The question is which of 13 crystals that contain platinum has a minimum direct gap of 0.90 eV, within 0.08 eV. The minimum direct gap is calculated with PBE in CP2K 2026.2, one candidate at a time. The crystal structures had been relaxed with PBEsol before these calculations. The mean atomic mass is available for all candidates. The table shows it.

```
candidate	mean atomic mass (u)
HgPtO2 (P2_1/c)	106.9
RbKPtI6 (F-43m)	120.1
Pt2GeCO2 (Pc)	84.5
Sr2PtTeO6 (I4/m)	59.4
Mg2Pt3O8 (R-3m)	58.6
RbNaPtI6 (F-43m)	118.3
TiPtGe (half-Heusler)	105.2
Hf2NiPtGe2 (R3m)	126.0
Ba4Ti2PtO10 (Cmce)	58.8
Ti2Pt2SiGe (R3m)	97.8
PdPtSe4 (P2_1/c)	102.9
ZnPtF6 (R-3)	46.8
Sr2PtTeO6 (C2/m)	59.4
```

Among crystals that contain platinum, a higher mean atomic mass mostly goes with a smaller minimum direct gap. Earlier results show this. The search uses it as a guide. The search starts with Mg2Pt3O8. The calculated minimum direct gap is 1.85 eV. The last result is too high. A crystal with a higher mean atomic mass is next. This is Ti2Pt2SiGe, with a mean atomic mass of 97.8 u. It gives 1.24 eV. By a straight line through the last two points, the target needs a mean atomic mass of about 119.6 u. Of the remaining crystals, RbKPtI6 is closest with 120.1 u. It yields 0.31 eV. A straight line through the last two results puts the target at a mean atomic mass of about 106.0 u. Among those left, TiPtGe comes nearest, at 105.2 u. It gives 1.84 eV. The target should lie near a mean atomic mass of 114.4 u, by a straight line through the last two results. RbNaPtI6 has 118.3 u, the nearest value left. The calculation gives 0.25 eV. Linear estimate: mean atomic mass of about 112.9 u. Nearest remaining candidate: HgPtO2, at 106.9 u. Result: 0.94 eV. This is the crystal looked for. The search concludes.